We sought the biaxial strain in the (0001) plane at which the mean nearest-neighbour distance of Nb2WC3 (P-3m1) reaches 2.2020 Å, within 0.0020 Å, using PBE calculations in VASP 6.6.1. Only the settings -2, -1, 0, +1 and +2 % are accessible in the present set of runs.

The first run, at 0 %, gives 2.2122 Å. At this stage the result was too high. It is known that stretching a crystal usually moves its atoms apart, so −2 % was chosen next, giving 2.1938 Å.

Linear estimation from the last two results places the target near −1.1 %, so we ran −1 %, which yields 2.2029 Å. The result agrees with the target of 2.2020 Å within the tolerance, so the search stopped here.